Target transverse speed of sound for CaO (rock salt): search over share of O replaced by Se

We search for the share of O replaced by Se that brings the transverse speed of sound of CaO (rock salt) to 3.201 km/s, allowing 0.090 km/s, using PBEsol in VASP. The setting can take the values 0, 25, 50, 75 and 100 %, and runs at intermediate settings are not possible.

The search begins at 0 %, which gives 4.841 km/s. Run one was made at the edge of the available settings. Its value was too high, which leaves settings on one side only. Setting 25 % comes next and gives 4.072 km/s.

A straight line through the last two runs reaches the target at about 53 %. The nearest available setting is 50 %, which gives 3.580 km/s. The straight line through the last two results meets the target at roughly 69 %. Running at the nearest setting, 75 %, gives 3.233 km/s. With this, the target is met and the search is complete.